This part of the data set looks for a crystal among 14 crystals of space group P-4m2 whose maximum zone-centre phonon frequency without LO shift is 182.5 cm⁻¹, to within 10.0 cm⁻¹. Candidates are calculated one after the other with PBE in VASP. The table below shows the volume per atom of every candidate, as known from earlier calculations.

```
candidate,volume per atom (Å³)
AgInTe2,35.0
ZrHf3S8,20.5
YGaP2,26.0
Li2ZnCdP2,17.5
InBSb2,26.5
ZrGeO4,11.0
Ga2SbP,25.2
SiGe2Sn,25.7
Ga4AsP3,21.5
YInN2,17.2
In4Sb3As,34.7
Zn2TeS,24.6
Cd2TeS,30.9
Hg2TeS,31.8
```

Since earlier results for crystals of space group P-4m2 show that those with a larger volume per atom mostly have a lower maximum zone-centre phonon frequency without LO shift, the volume per atom served as a guide in choosing the next candidate.

A first calculation, for YGaP2, returns 324.6 cm⁻¹. Since the value lies above the target, the search moves to a larger volume per atom and takes Hg2TeS (31.8 Å³), which yields 194.3 cm⁻¹. That result is too high, so the next candidate is a crystal with a larger volume per atom: In4Sb3As, whose volume per atom is 34.7 Å³. It gives 184.3 cm⁻¹. That result matches the target of 182.5 cm⁻¹, so this crystal is the one that was sought.